Target: a volume per atom of 11.482 Å³ for LiCuPbN2 (P-4m2), within 0.050 Å³. Calculations with LDA in SIESTA search over pressure. The search is limited to runs at 0, 4, 8 and 12 GPa.

The first run, at 0 GPa, gives 12.562 Å³. The current value is too high. As pressure lowers the volume per atom, the search steps to 8 GPa and obtains 11.771 Å³.

The last two runs, joined by a straight line, point to about 10.9 GPa. 12 GPa is the closest available and gives 11.465 Å³. The result lies within tolerance, and the search is complete after three runs.